The task in this exercise is to find the strain along [1-100] under uniaxial stress that brings the minimum optical phonon frequency of BN (P-6m2) to 45.53 cm⁻¹, to within 0.50 cm⁻¹, using rVV10 as implemented in the unnamed code. Calculations are available only at the following settings: -4.5, -3, -1.5 and 0 %.

We begin at -4.5 % and obtain 37.75 cm⁻¹. Here the first result is too low, and it came from an extreme setting. That leaves settings on one side only. Taking -3 % next, we obtain 40.37 cm⁻¹.

The linear estimate from the last two runs is about 0.0 %. Taking the nearest setting, 0 %, we find 47.03 cm⁻¹. With the target between the values for -3 % and 0 %, we choose -1.5 % in between and find 45.45 cm⁻¹. That value lies close enough to the target of 45.53 cm⁻¹, and the search stops after four runs.